Exercise: the mean nearest-neighbour distance of Ni3S4 (Fd-3m) as a function of the pressure

The task in this exercise is to find the pressure that brings the mean nearest-neighbour distance of Ni3S4 (Fd-3m) to 2.15 Å, to within 0.01 Å, using MACE-MPA-0 as implemented in MACE 0.3.16. Calculations are available only at the following settings: 0, 4, 8 and 12 GPa.

To start, we try 8 GPa, which gives 2.17 Å. Physics tells us that pressure usually brings the atoms closer together. With the current value too high, the search moves to 12 GPa, which gives 2.15 Å. That value lies close enough to the target of 2.15 Å, and the search stops after two runs.